This search looks for the pressure that brings the density of Ta5NbC6 (P-6) to 12.224 g/cm³. A deviation of up to 0.010 g/cm³ is accepted. All runs use PBE in VASP 6.6.1. The set of possible settings was limited to 0, 1.5, 3 and 6 GPa.

At 0 GPa, the calculation yields 12.072 g/cm³. The result so far is too low. It is known that pressure raises the density. The next run therefore uses 1.5 GPa. It gives 12.146 g/cm³. Fitting a straight line to the last two runs points to about 3.1 GPa. We take 3 GPa as the nearest option. The result is 12.219 g/cm³. The result is within the tolerance. No further runs are needed.